Finding the strain along [1-100] under uniaxial stress that gives NaCoO2 (R-3m) a chosen volume per atom

At which strain along [1-100] under uniaxial stress does the volume per atom of NaCoO2 (R-3m) reach 9.231 Å³, within 0.005 Å³? Calculations with PBEsol in VASP 6.6.1 answer this. Calculations are available only at the following settings: -1, -0.5, 0, +0.5 and +1 %.

A first run at 0 % yields 9.274 Å³. The value so far is too high. Since stretching a crystal usually gives it more volume, the next setting should lie on the side this indicates, so we try -1 %. It gives 9.229 Å³. With this, the target of 9.231 Å³ is met within the tolerance, and the search is complete. Interpolated between the runs, the value would equal 9.231 Å³ at about -0.956 %.